The question here is at which biaxial strain in the (0001) plane the in-plane stress of NbW3S8 (P-6m2) comes within 0.7 GPa of -3.9 GPa. I answered it with PBE+D3(BJ) calculations in VASP. My runs can be set up at -2.4, -1.2, +1.2 and +2.4 % and nowhere else.

My first run was at +2.4 %, and the result is 6.3 GPa. The current value is too high. From physics, more stretching needs more tensile stress. The next setting is therefore -1.2 %, and there the value is -3.6 GPa. With this result the search is finished, after two runs in total.